# Matching a desired band gap on the k-point mesh within a set of crystals that contain praseodymium

The question here is which of 15 crystals that contain praseodymium has a band gap on the k-point mesh of 0.70 eV, to within 0.10 eV. I calculated the band gap on the k-point mesh of the candidates one after another with PBE+U, using VASP 6.6.1. Gaps under 0.1 eV are given as zero.

The following table gives the previously calculated formation energy for each candidate.

```
candidate	structure	formation energy (eV/atom)
Pr3GdCo8P8	P4/mmm	-0.982
Pr2GdNi9	R-3m	-0.305
Li4Pr2EuSi4	Immm	-0.459
PrGdReB2	Pnma	-0.062
PrGdIr2Si2	P2_1/c	-0.937
Pr2VFeO6	P2_1/c	-3.004
PrGdNi12P7	P-6	-0.750
PrNbVO6	C2	-3.145
PrCrTeO6	P-31c	-2.511
Pr2EuS4	I-42d	-2.372
PrEuCuS3	Pnma	-1.899
PrCo7O12	Immm	-1.583
PrNbCrO6	C2	-2.972
Sr6Pr2Fe4O15	C2	-2.722
Sr2PrCr3O8	P4/mmm	-2.778
```

The choice of candidates was guided by earlier results for crystals that contain praseodymium, in which a higher formation energy was mostly accompanied by a smaller band gap on the k-point mesh.

I began with Sr6Pr2Fe4O15 and found a band gap on the k-point mesh of 2.98 eV. That is too high. Moving to a higher formation energy, I calculated Pr2GdNi9, whose formation energy is -0.305 eV/atom, and found 0.00 eV. A straight line through the last two results puts the target at a formation energy of about -0.873 eV/atom. Of the remaining candidates, PrGdIr2Si2 comes closest, at -0.937 eV/atom, and it gave 0.00 eV. With the result too low, I selected PrCo7O12, which has a lower formation energy of -1.583 eV/atom. It yielded 0.77 eV. The crystal thus meets the criterion, and the search was complete after four runs.